Finding the strain along [100] under uniaxial stress that gives SiGe3O8 (C2/m) a target effective hole mass

The question addressed here is what strain along [100] under uniaxial stress gives SiGe3O8 (C2/m) an effective hole mass of 1.33 mₑ, to within 0.01 mₑ. Each step is a calculation with PBEsol, carried out in Quantum ESPRESSO. The available settings are limited to 0, +0.75, +1.5 and +2.25 %.

A first calculation at 0 % returns 1.28 mₑ. An undershoot at the very first run, which used the outermost setting, leaves a single direction open. Moving one step in that direction, to +1.5 %, gives 1.33 mₑ. As this is close enough to the target of 1.33 mₑ, no further runs were needed.